## Tuning the volume per atom of La2Se2S (P-6m2) by biaxial strain in the (10-10) plane

The biaxial strain in the (10-10) plane is varied until the calculated volume per atom of La2Se2S (P-6m2) comes within 0.030 Å³ of 34.778 Å³. All runs use PBE in VASP. Calculations can be carried out only at the following settings: -1.5, -1, -0.5 and 0 %.

At -1.5 %, the first run yields 34.594 Å³.

At this stage the result was too low. It is known that stretching a crystal usually gives it more volume. Accordingly, the search moved to -0.5 %, where the calculated value was 34.946 Å³.

Drawing a straight line through the two latest results gives about -0.98 % for the target. The run is made at -1 %, the nearest available setting, and yields 34.770 Å³.

This result lies within the tolerance, and the search ended.